At what share of Cr replaced by W does the volume per atom of Cr3Pt (Pm-3n) come to 15.1 Å³, within 0.2 Å³? This is settled by calculations with PBEsol in the unnamed plane-wave code. Runs could be performed at 0, 33.3, 50, 83.3 and 100 % and at no other settings.

The initial run at 0 % yields 12.3 Å³. The value from the first run, made at an extreme setting, lies below the target. With the search thus confined to one side, 50 % follows and gives 14.0 Å³. A straight line through the last two runs reaches the target at about 82 %. The nearest available setting, 83.3 %, gives 15.0 Å³. This lies within the tolerance, and the search ends after three runs.